Tuning the lattice parameter c of GaBSbN (R3m) by pressure

The aim was to find the pressure at which GaBSbN (R3m) attained a lattice parameter c of 17.076 Å within 0.020 Å. Calculations were performed with PBEsol in VASP. Only the settings 0, 3, 6, 9 and 12 GPa were available for the calculations.

The search began at 0 GPa, which gave 17.334 Å. The next step followed from the fact that pressure usually shortens the lattice parameters. Given that the value so far was too high, 3 GPa was evaluated and produced 17.201 Å. A straight line through the last two runs reached the target at about 5.8 GPa. The nearest available setting, 6 GPa, gave 17.081 Å. This met the target of 17.076 Å within the tolerance, completing the search after three runs.